### Which of the crystals of space group Cm that contain phosphorus has the wanted longitudinal speed of sound?

The task is to find, among 16 crystals of space group Cm that contain phosphorus, a crystal whose longitudinal speed of sound is 2.9 km/s. A deviation of 0.2 km/s is allowed. The calculations use PET-OMat-S in UPET 0.3.1, one crystal after another.

From earlier calculations, each candidate has a known mean nearest-neighbour distance. The table gives them.

| candidate | mean nearest-neighbour distance (Å) |
|---|---|
| Ga2In4As3P3 | 2.4891 |
| W2PN3 | 1.7396 |
| AlB4P5 | 2.0133 |
| Al6Sb3AsP2 | 2.4828 |
| Hf5PCN3 | 2.2509 |
| AlIn5As3P3 | 2.5578 |
| WMoAs2P2 | 2.3777 |
| Al4GaAsP4 | 2.3918 |
| Al5GaAs3P3 | 2.4107 |
| Ba4Zn2Bi2AsP | 2.9447 |
| Al3In3P2N4 | 2.0731 |
| InB4P5 | 2.0299 |
| AlIn4SbAs5P | 2.5967 |
| AlGa4InAs5P | 2.4684 |
| K4Na2Al2AsP3 | 2.8138 |
| Ga4In2As3P3 | 2.4534 |

To choose, we look at earlier results for crystals of space group Cm that contain phosphorus. There, a lower longitudinal speed of sound mostly goes with a larger mean nearest-neighbour distance.

The first candidate is K4Na2Al2AsP3. Its longitudinal speed of sound comes out as 4.4 km/s.

The result lies above the target. So we turn to Ba4Zn2Bi2AsP, which has a larger mean nearest-neighbour distance of 2.9447 Å. Its value is 3.0 km/s.

This crystal is the one we were looking for.